Candidates: 10 crystals that contain lanthanum. Target elastic constant C13 36.65 GPa ± 4.00 GPa. One calculation per candidate, MACE-MPA-0, MACE. Formation energy for each candidate, from earlier calculations:

```
candidate           formation energy (eV/atom)
LaTaSi2O8 (I-4)                          -3.00
LaNbSiGeO8 (I-4m2)                       -2.64
LaCd2Ge2 (P-3m1)                         -0.40
La2AlBiO6 (P4/mmm)                       -2.52
LaTi2AuO6 (P4/mmm)                       -2.73
KLaHf2Se6 (P4/mmm)                       -1.37
LaSnB12 (P4/mmm)                         -0.22
LaGd3S6 (P3m1)                           -2.03
LaDyRu6B4 (P6/mmm)                       -0.44
LaTi2TaO8 (I-4m2)                        -3.11
```

For crystals that contain lanthanum, earlier results give a trend: where the formation energy is higher, the elastic constant C13 is mostly lower. The choice of candidates follows this.

La2AlBiO6 first. Result 74.66 GPa.

Above target. The next candidate, KLaHf2Se6, has a higher formation energy of -1.37 eV/atom and returns 34.11 GPa.

That meets the target of 36.65 GPa, so this crystal is the one looked for. Stopped after two runs.